# A search among films that contain silicon for a chosen ionisation energy

Using PW91 in SIESTA 5.4.2, we calculate the ionisation energy of 13 films that contain silicon one by one until a value of 7.3 eV, within 0.2 eV, is found. The geometries entering these calculations come from an earlier relaxation with PBEsol.

As a starting point, earlier calculations supply the band gap of each candidate, summarised below.

```
candidate       crystal structure                    film  band gap (eV)
Si4PN3O2(110)                   –   9 Å, P at the surface            1.9
Si4AsN3O2(110)                  –  9 Å, As at the surface            0.9
Si3GeSn2(100)               I-4m2         8.3 Å, H-capped            1.0
TiSiC2(11-20)              P6_3mc                   6.4 Å            0.8
In2Si2O7(110)                C2/m                  10.4 Å            2.3
SiO2(0001)                 P3_221                   9.1 Å            3.8
TiSiN2O(010)                   Cc                   5.8 Å            1.9
Sc2TiSiO7(010)                 Cm                   4.3 Å            3.2
Si2N2O(010)                Cmc2_1                  11.0 Å            3.1
Si7Sn(010)                   Cmm2        19.0 Å, H-capped            0.4
AlGaSi2O7(001)                  –  9 Å, Ga at the surface            4.2
SnSiO4(110)                C222_1                  15.3 Å            2.6
ScAlSi2O7(001)                  –  9 Å, Sc at the surface            2.7
```

Earlier results for films that contain silicon show that those with a larger band gap mostly have a higher ionisation energy. We use this to guide the choice among the candidates.

1. The first candidate is Si7Sn(010). Its ionisation energy is 4.3 eV.
2. The result lies below the target, and we therefore turn to a crystal with a larger band gap: SnSiO4(110), whose band gap is 2.6 eV. It gives 8.3 eV.
3. Since the value is too high, we choose Si4PN3O2(110), which has a smaller band gap of 1.9 eV. The calculation yields 5.7 eV.
4. If the value changed linearly with the band gap, the target would lie at about 2.3 eV. Of the candidates still open, In2Si2O7(110) (2.3 eV) is the closest, and it gives 7.3 eV.

This is close enough to the target of 7.3 eV, so this is the crystal we set out to find.